The task is to find, among 12 crystals with the bcc structure, a crystal with an elastic constant C44 of 19.0 GPa within 4.0 GPa. We use SevenNet-l3i5 in SevenNet 0.13.0 and treat the candidates one by one. The table below lists the mean nearest-neighbour distance for every candidate, taken from earlier calculations.

\begin{tabular}{lr}
\hline
candidate & mean nearest-neighbour distance (Å) \\
\hline
Sn & 3.3086 \\
Li & 2.9677 \\
Ag & 2.8683 \\
Cr & 2.4707 \\
Mn & 2.4276 \\
Ca & 3.7912 \\
Sr & 4.0626 \\
Ta & 2.8767 \\
W & 2.7618 \\
Au & 2.8750 \\
Fe & 2.4617 \\
Mo & 2.7465 \\
\hline
\end{tabular}

The choice of the next candidate follows a trend seen in earlier results for crystals with the bcc structure: a larger mean nearest-neighbour distance mostly comes with a lower elastic constant C44. We take Ag first and obtain an elastic constant C44 of 43.9 GPa. This result is too high, so we turn to a crystal with a larger mean nearest-neighbour distance: Sn, whose mean nearest-neighbour distance is 3.3086 Å. It gives 6.4 GPa. From a linear estimate through the last two points, the target requires a mean nearest-neighbour distance near 3.1607 Å. The nearest remaining candidate is Li, at 2.9677 Å, which gives 3.7 GPa. Here Li departs from the expected trend and moves away from the target, so more than the mean nearest-neighbour distance matters. The search continues. We are below the target and move to Au, whose mean nearest-neighbour distance of 2.8750 Å is smaller. This gives 33.6 GPa. Too high a value calls for a larger mean nearest-neighbour distance. With 2.8767 Å, Ta fits, and its calculation yields 17.4 GPa. Here the result agrees with the target of 19.0 GPa, which identifies this crystal as the one sought.